At which strain along [11-20] under uniaxial stress does the uniaxial stress of AlAgS2 (P3m1) come to −0.6 GPa, within 0.1 GPa? Calculations with r2SCAN in VASP answer this. Only the settings -1, -0.5, +0.5 and +1 % can be used for the calculations.

At +0.5 %, the first calculation gives 0.5 GPa. So far the result is too high. It is known that more stretching needs more tensile stress, and this points to −0.5 % as the next setting. That run gives −0.6 GPa. With this result inside the tolerance, the search for −0.6 GPa is complete after two runs.